Finding the right biaxial strain in the (0001) plane for the volume per atom of Ga5InSbAs5 (P3m1)

We looked for the biaxial strain in the (0001) plane that brings the volume per atom of Ga5InSbAs5 (P3m1) to 25.1 Å³, with a tolerance of 0.1 Å³, using r2SCAN in VASP. Only the settings -1, 0, +1 and +2 % were possible for the runs.

At 0 %, the result is 24.7 Å³. So far the value is too low. We know that stretching a crystal usually gives it more volume, so the next step was +1 %, which gave 25.1 Å³. That is within the tolerance, so the search stops here.